Using MACE-MPA-0+D3(BJ) in MACE 0.3.16, we calculate the lattice parameter c of Zn3CdTe2Se2 (Pm) at several settings of the pressure, looking for the one that gives 8.520 Å within 0.004 Å. Runs are available at 0, 0.5, 1 and 1.5 GPa and at no other settings.

Our starting point is 0 GPa, which gives 8.548 Å. Our current value is too high. Because pressure usually shortens the lattice parameters, the next run uses 0.5 GPa, and the result is 8.523 Å. This lies within the tolerance, so we are done.